# A target effective electron mass sought within crystals of space group P4/nmm

The aim is to identify, among 14 crystals of space group P4/nmm, one whose effective electron mass equals 0.107 mₑ within 0.020 mₑ. Each candidate is calculated separately in VASP using PBEsol. Previous calculations give the following values of the band gap for the candidates.

```
candidate,band gap (eV)
BaAuSF,0.51
NaLaSO,3.16
CaHgF4,1.98
RbNaO,0.85
RbCdP,0.50
LaIO,3.22
KCdP,0.58
BaSrZrSnO6,2.49
RbKO,1.52
BaSrZrHfO6,3.36
SrClF,5.73
SrMgF4,5.84
KMgAs,1.20
SrCdAsF,0.94
```

For crystals of space group P4/nmm, previous results show a tendency for the effective electron mass to be larger where the band gap is larger. This is used to guide the search.

SrClF is taken as the starting candidate, and its effective electron mass is found to be 0.544 mₑ.

Too high, so RbKO is tried next, with a smaller band gap of 1.52 eV. Its result is 0.404 mₑ.

With the value too high, RbCdP is chosen next for its smaller band gap of 0.50 eV. The calculation returns 0.103 mₑ.

The result is within the tolerance, and the search ends with this crystal.